Hunting through crystals that contain aluminium for a target mean nearest-neighbour distance

Among 15 crystals that contain aluminium, I looked for a mean nearest-neighbour distance of 1.9104 Å to within 0.0300 Å, calculating one candidate at a time with PBEsol+D3 in SIESTA.

Here is the mean atomic mass of each candidate, known in advance:

| candidate | structure | mean atomic mass (u) |
|---|---|---|
| Al6SbAs2P3 | Cm | 43.9 |
| Al2InSb3 | P3m1 | 89.0 |
| AlIn4SbP4 | Cm | 73.2 |
| Al2Ga3P5 | R3m | 41.8 |
| AlN | WC type | 20.5 |
| Al2InP3 | P3m1 | 43.6 |
| Al4Sb3As | I-42m | 68.5 |
| Al2InAs3 | P3m1 | 65.6 |
| AlGaTl2Se4 | I-42m | 102.7 |
| GaAlN2 | P-4m2 | 31.2 |
| AlInSbP | P3m1 | 73.6 |
| AlSb | wurtzite | 74.4 |
| Ga3AlN4 | P3m1 | 36.5 |
| AlAgS2 | R-3m | 49.7 |
| AlGaCu2Te4 | I-4 | 91.8 |

For crystals that contain aluminium, earlier results show a clear tendency: a higher mean atomic mass mostly comes with a larger mean nearest-neighbour distance. I let this guide the choice.

1. The search opens with AlIn4SbP4, whose mean nearest-neighbour distance turns out to be 2.5062 Å.
2. Since the value is too high, I chose GaAlN2, with a mean atomic mass of 31.2 u, which is lower. The result is 1.9050 Å.

This is the crystal I was looking for, and the search ends after two runs.